Finding a crystal with a chosen minimum optical phonon frequency among crystals that contain hafnium

Out of 9 crystals that contain hafnium, we look for one with a minimum optical phonon frequency of 62 cm⁻¹, within 2 cm⁻¹, and compute the minimum optical phonon frequency one candidate at a time with PET-OMAD-S in UPET. Earlier calculations tell us the volume per atom of all the candidates. Let us write them down.

```
candidate         volume per atom (Å³)
ZrHfO4 (Cmmm)                   12.538
SrHfPt2 (Amm2)                  21.470
ZrHfC2 (R-3m)                   12.485
Hf4CN2 (Cmme)                   13.294
HfTiGe2O8 (Immm)                10.419
ZrHf3Ta2N6 (C2)                 11.063
Hf3CN2 (P6_322)                 11.680
ZrHf4C5 (R-3m)                  12.342
ZrHfSi4N8 (Pm)                  12.238
```

We lean on a trend from earlier results. In crystals that contain hafnium, the ones with a larger volume per atom mostly show a lower minimum optical phonon frequency, and that tells us where to look.

Our first calculation, for ZrHf3Ta2N6, gives a minimum optical phonon frequency of 116 cm⁻¹. Since we're above the target, we try Hf4CN2, with its larger volume per atom of 13.294 Å³. It gives 65 cm⁻¹. That is too high, so we pick a crystal with a larger volume per atom: SrHfPt2, at 21.470 Å³, which gives 63 cm⁻¹. So this is the crystal we are looking for, and we stop after three runs.